# BaSrTi2O6 (P4/mmm): biaxial strain in the (110) plane required for a given volume per atom

Calculations with PBE in VASP were used to find at which biaxial strain in the (110) plane the volume per atom of BaSrTi2O6 (P4/mmm) came to 12.13 Å³, within 0.03 Å³. At no setting other than -3, -2, -1 and 0 % was a run possible.

A first calculation at 0 % yielded 12.68 Å³. -1 % was tried next and gave 12.50 Å³. It had been chosen because the value was too high and because stretching a crystal usually gives it more volume. The straight line through the two most recent results crossed the target near -3.1 %. At -3 %, the nearest available setting, the result was 12.15 Å³. With this value inside the tolerance, the search was complete after three runs.

A record of all runs, kept in the order in which they were made, follows.

| strain (%) | volume per atom (Å³) |
|---|---|
| 0 | 12.68 |
| -1 | 12.50 |
| -3 | 12.15 |